The task is to find, among 10 crystals of three elements, a crystal whose Young's modulus is 51.00 GPa within 10.00 GPa. Each candidate is calculated in turn with PET-OMat-S, using UPET. Earlier calculations give the mean nearest-neighbour distance of each candidate:

```
candidate  structure  mean nearest-neighbour distance (Å)
Rh4SnAs         R-3m                               2.4835
Al4Ni3Ag        Cmmm                               2.5456
Zr5C2N3         R-3m                               2.3106
CrMoN2          Pmm2                               2.0939
Ni5PdC2           C2                               1.9021
FeCo2Ni         C2/m                               2.4841
ScInN2            Pm                               2.2762
Al5Ni2Cu3         Cm                               2.4419
Al5Co2Ir3       C2/m                               2.5232
CdHg2S3         Imm2                               2.5795
```

Guide for the search: in earlier results for crystals of three elements, a larger mean nearest-neighbour distance mostly came with a lower Young's modulus.

The calculation for CrMoN2, the first candidate, gives 389.31 GPa. This is too high, so the next candidate has a larger mean nearest-neighbour distance: CdHg2S3, at 2.5795 Å. It gives 46.57 GPa. This crystal is the one sought, and the search ends.